Selecting from sheets that contain gallium by minimum direct gap

Of 9 sheets that contain gallium, the aim was to identify one with a minimum direct gap of 1.534 eV, to within 0.050 eV. The minimum direct gap was obtained with PBE+D3(BJ) in VASP 6.6.1, candidate by candidate. Earlier calculations had provided the mean nearest-neighbour distance for every candidate. These values are given in the following table.

```
candidate,form,mean nearest-neighbour distance (Å)
GaIn3Se3S,2 layers,2.5399
AlGaO3,single layer,1.8323
LiGaCl4,single layer,2.3853
GaSe,"parallel, Se over Ga",2.4617
GaTlS2,single layer,2.4838
Ga3InSe4,2 layers,2.4923
GaInSe3,single layer,2.5048
Ga2TeSe,"parallel, Te over Ga",2.5137
GaSbSe2S,"parallel, Se over Se",2.6266
```

For sheets that contain gallium, a larger mean nearest-neighbour distance had mostly coincided with a smaller minimum direct gap in earlier results, so candidates were selected with this in mind.

The search began with GaIn3Se3S, which gave 1.179 eV. To bring the value up, the search moved to a smaller mean nearest-neighbour distance: GaSe, with 2.4617 Å, gave 1.544 eV. With this result the crystal being looked for had been found, after two runs.